For SrCeO3 (P3m1), the question is which biaxial strain in the (0001) plane gives a density of 5.89 g/cm³, to within 0.01 g/cm³. It is answered with PBE calculations in VASP. No settings other than -3, -2, -1 and 0 % are available for calculation.

A first run at 0 % yields 5.83 g/cm³.
-1 % is chosen next because the value is too low and stretching a crystal usually lowers its density. It gives 5.89 g/cm³.
This is within the tolerance, so the search ends.